**Screening crystals that contain indium by formation energy**

The target is a formation energy of -0.305 eV/atom, with a tolerance of 0.030 eV/atom, among 13 crystals that contain indium. Each candidate is calculated separately with PBEsol in VASP.

Earlier calculations already provide the volume per atom of all candidates:

| candidate | structure | volume per atom (Å³) |
|---|---|---|
| GaInBSb3 | P3m1 | 26.768 |
| ScGa3In2N6 | P31m | 13.185 |
| AlGa4InSb6 | P3m1 | 29.712 |
| Sc3InC | Pm-3m | 18.297 |
| LuMgGa3In3 | P-4m2 | 20.691 |
| ScInCdO4 | R3m | 13.713 |
| Ga2InAs2P | I-4m2 | 23.490 |
| LaGa4In2 | Cmm2 | 21.927 |
| In5BN6 | P31m | 13.363 |
| AlIn2N3 | Cmc2_1 | 13.561 |
| MgGaInSnN4 | Pm | 13.613 |
| AlGaIn6As8 | Pm | 26.858 |
| Al3Ga2In3P8 | Cm | 22.074 |

The choice follows a trend seen in earlier results for crystals that contain indium: those with a larger volume per atom mostly have a higher formation energy as well.

Starting with AlIn2N3, the calculated formation energy is -0.517 eV/atom. That is too low, so the next pick has a larger volume per atom: ScInCdO4, with 13.713 Å³. It gives -2.135 eV/atom. ScInCdO4 broke the rule of thumb and moved the result away from the target, so more than the volume per atom is involved. The search continues. Since the value falls short, a candidate with a larger volume per atom comes next. That is AlGaIn6As8 (26.858 Å³), which gives -0.211 eV/atom. Linearly, the last two results point to a volume per atom near 26.216 Å³. The next candidate is GaInBSb3, whose volume per atom of 26.768 Å³ is nearest, and it gives 0.270 eV/atom. The value for GaInBSb3 went away from the target despite its volume per atom, so that property alone does not settle it. The search goes on from here. To bring the value down, the next candidate has a smaller volume per atom: LaGa4In2 (21.927 Å³). The result is -0.324 eV/atom. The search ends with LaGa4In2, whose value of -0.324 eV/atom is within tolerance. It took five runs.